TiGe2 (Fddd): the shear strain between [010] and [001] needed for a wanted mean nearest-neighbour distance

The aim is to find the shear strain between [010] and [001] at which TiGe2 (Fddd) has a mean nearest-neighbour distance of 2.585 Å, to within 0.001 Å. I use PET-MAD-S 1.6 in UPET. The settings I can compute are limited to 0, +1.8, +3.6 and +5.4 %.

Run one, at 0 %: 2.601 Å. My first run used the setting at one end of the range, and its result came out too high. That leaves only settings on one side, so I ran +3.6 % next, which gives 2.590 Å. A linear estimate from the two latest runs gives about +5.2 %. The closest setting I can use is +5.4 %. It gives 2.585 Å. The value is close enough to 2.585 Å, so I end the search after three runs.